Here I determine the biaxial strain in the (001) plane at which ZrTiTa2Ir4Si4 (Pm) reaches a density of 13.424 g/cm³, within 0.020 g/cm³, by calculation with PET-OMAD-S in UPET. I can only carry out calculations at -3, -2, -1 and 0 % and at no other setting.

Starting at 0 %, I get 12.957 g/cm³. So far the value is too low. From physics, stretching a crystal usually lowers its density. I therefore continue with -2 %, and the result is 13.273 g/cm³. A straight line through the last two runs reaches the target at about -3.0 %. The nearest available setting is -3 %, which gives 13.428 g/cm³. With this I have met the target of 13.424 g/cm³ after three runs.